To pin down the biaxial strain in the (001) plane at which AlGa2InO6 (Cm) had a minimum direct gap of 4.170 eV, within 0.020 eV, a series of HSE06@PBE runs was made in GPAW. The calculations started from structures that had already been relaxed with PBEsol. Only a fixed set of settings was available for the simulations: -1.6, -0.8, 0, +0.8 and +1.6 %.

A first calculation at 0 % yielded 4.118 eV. That was too low, and a single run could not show which way to go, so a second run followed at −1.6 %. It gave 4.233 eV. A straight line through the last two runs reached the target at about −0.72 %. The nearest available setting was −0.8 %, which gave 4.179 eV. The value was within the tolerance of the target, which ended the search after three runs.

For reference, the runs appear below in the sequence in which they were performed.

```
strain (%)  minimum direct gap (eV)
0                             4.118
−1.6                          4.233
−0.8                          4.179
```